## Finding the strain along the line at right angles to a shortest lattice vector under uniaxial stress that gives MoS2 (single layer) a chosen band gap

For MoS2 (single layer), we search for the strain along the line at right angles to a shortest lattice vector under uniaxial stress that brings the band gap to 1.74 eV, accepting any result within 0.01 eV. All runs use LDA in CP2K. Runs are available at -1.6, -0.8, 0, +0.8 and +1.6 % and at no other settings.

We begin at 0 % and obtain 1.88 eV. Since the result is above the target and one run gives no direction, we add a run at -0.8 %, which yields 1.92 eV. The result went in the wrong direction, so we turn around to +1.6 %, which gives 1.74 eV. That is within the tolerance, and the search stops here, after three runs in total.